Calculations with PBE, performed with VASP, are used to establish at which biaxial strain in the (0001) plane the in-plane stress of HoB2 (P6/mmm) comes to 5.57 GPa within 0.70 GPa. The settings open to calculation are restricted to -2, -1, +1 and +2 %.

A first calculation is made at -1 %, giving -3.72 GPa. The value obtained so far is too low. Since more stretching needs more tensile stress, the next run is made at +2 %, which gives 6.93 GPa. As the target lies between the results for -1 % and +2 %, the setting +1 % is taken in between, where 3.54 GPa is obtained. No setting meets the tolerance. The settings +1 % and +2 % are neighbours, and their results enclose the target of 5.57 GPa without either coming close enough. Of the two, +2 % comes closest, giving 6.93 GPa. Interpolating linearly between them, the target would be reached at about +1.6 %.